Finding the biaxial strain in the (0001) plane that gives Sc3AlInN5 (R3m) the mean nearest-neighbour distance I want

To find the biaxial strain in the (0001) plane at which Sc3AlInN5 (R3m) has a mean nearest-neighbour distance of 2.2097 Å (within 0.0020 Å), I ran a series of LDA calculations with VASP. We can run the calculation at 0, +1.2, +2.4 and +3.6 % and at no other setting.

A first calculation at 0 % comes out at 2.1814 Å. The value so far is too low, and since stretching a crystal usually moves its atoms apart, the next setting to try is +2.4 %, which gives 2.2091 Å. The result is within the tolerance, which ends the search after two runs.